Calculations with r2SCAN in VASP 6.6.1 are used to find, among 11 crystals of two elements, one with a maximum zone-centre phonon frequency without LO shift of 155 cm⁻¹ within 20 cm⁻¹. Each calculation treats a single candidate. For each candidate, the table below gives the volume per atom obtained in previous calculations.

```
candidate             volume per atom (Å³)
ReO3 (ReO3 type)                      13.4
Al2Cu (P-3m1)                         14.3
Pt2Si (antifluorite)                  15.4
BaSn2 (CdI2 type)                     35.9
Au3Si (Fm-3m)                         17.3
MnPt3 (Cu3Au type)                    15.0
TaPt2 (I4/mmm)                        16.2
ZrMo2 (cubic Laves)                   18.3
HgTe (P3_221)                         32.8
AlCu (CsCl type)                      12.9
Si3N4 (P6_3/m)                        10.4
```

The selection relies on a trend found earlier for crystals of two elements: a larger volume per atom mostly accompanies a lower maximum zone-centre phonon frequency without LO shift.

ZrMo2 is calculated first and gives 326 cm⁻¹.

Since the value is too high, the search moves to a larger volume per atom and takes HgTe (32.8 Å³), which yields 176 cm⁻¹.

The last two results, connected by a straight line, point to a volume per atom of about 34.8 Å³. The next candidate is therefore BaSn2, whose volume per atom of 35.9 Å³ is closest. Its result is 156 cm⁻¹.

This is the crystal that was looked for, and the search stops here.